The question here is at which strain along [001] under uniaxial stress the uniaxial stress of Ba3HfTi2O9 (Amm2) reaches −2.35 GPa, within 0.50 GPa. Calculations with PBEsol in VASP 6.6.1 are used to answer it. Calculations can be run only at the following settings: -2.4, -1.2, +1.2 and +2.4 %.

A first run at +2.4 % gives 4.34 GPa.
So far the result is too high. It is known that more stretching needs more tensile stress, and this points to +1.2 % as the next setting. That run gives 2.28 GPa.
A linear estimate from the last two runs puts the target at about −1.5 %. We run the nearest available setting, −1.2 %, and get −2.49 GPa.
With this result inside the tolerance, the search for −2.35 GPa is complete after three runs.